Which of these 13 crystals of space group R3 reaches a band gap of 3.0 eV within 0.2 eV? Running them in turn with G0W0@PBE in VASP 6.6.1. Geometry came from an earlier relaxation with PBE, not with the method used here. Candidates and their mean atomic mass, known in advance:

```
candidate,mean atomic mass (u)
KLiNb2O6,32.78
AlGa2InO6,37.72
GaIn3O6,51.02
Ga3InO6,42.00
Li2TaNbS6,48.01
YScAlInO6,37.17
Mg2ZrTiS6,38.01
Y3ScO6,40.77
NaLiNb2O6,31.17
Li3SI,35.96
Y2Sc3GaN6,38.87
Li2TaNbSe6,76.16
Mg2HfSiO6,35.12
```

Among crystals of space group R3, earlier results link a higher mean atomic mass to a smaller band gap in most cases. The choice follows this.

Started with Y3ScO6. Got 6.2 eV. Over target, so higher mean atomic mass next. Candidate Li2TaNbS6, mean atomic mass 48.01 u. Result: 1.4 eV. From the last two results, a straight line points to a mean atomic mass of about 45.60 u. Ran Ga3InO6 (42.00 u): 3.3 eV. Search stopped. The results so far and the search rule say the wanted crystal should have a mean atomic mass between 42.00 u and 48.01 u. No untried candidate falls in that range. Closest result: Ga3InO6, with 3.3 eV.